Effective electron mass among crystals that contain calcium

The question: which of 10 crystals that contain calcium has an effective electron mass of 0.54 mₑ, within 0.02 mₑ? The effective electron mass is calculated with PBE in GPAW, for one candidate at a time. We start from known values. Earlier calculations give the minimum direct gap listed here for each candidate.

| candidate | structure | minimum direct gap (eV) |
|---|---|---|
| CaY2S4 | spinel | 2.5 |
| Ca2PbF6 | P-3m1 | 5.0 |
| CaBPF10 | P-62m | 7.3 |
| Ca3PbF8 | Cmmm | 5.1 |
| BaCaHf2O6 | Fm-3m | 3.6 |
| SrCaSn2O6 | Fm-3m | 1.3 |
| CaPbB4C4 | I422 | 1.1 |
| BaCaYBiO6 | F-43m | 2.2 |
| CaZn3O4 | Pm | 1.3 |
| CaLaAlO4 | I4mm | 3.5 |

For crystals that contain calcium, earlier results link minimum direct gap and effective electron mass. Where the minimum direct gap is larger, the effective electron mass is mostly larger too. That steers the search.

The first candidate is CaZn3O4. Its effective electron mass comes out at 0.22 mₑ. Too low. The next candidate should have a larger minimum direct gap. We take CaLaAlO4 (3.5 eV), which gives 0.69 mₑ. A straight line through the last two results puts the target at a minimum direct gap of about 2.8 eV. Of the candidates left, CaY2S4 comes nearest, at 2.5 eV, and it gave 0.54 mₑ. The search ends here. This crystal is the one.